For Al2SbAs (Pmm2), the share of As replaced by P is varied until the volume per atom is 25.641 Å³ within 0.080 Å³. All runs use PET-OMat-S in UPET. Runs are possible only at the following settings: 0, 33.3, 66.7 and 100 %.

The search starts at 33.3 %, with a result of 26.161 Å³.

This is too high, and one run does not show which way to go. A second run at 66.7 % gives 25.631 Å³.

This meets the target within the tolerance. The search ends after two runs.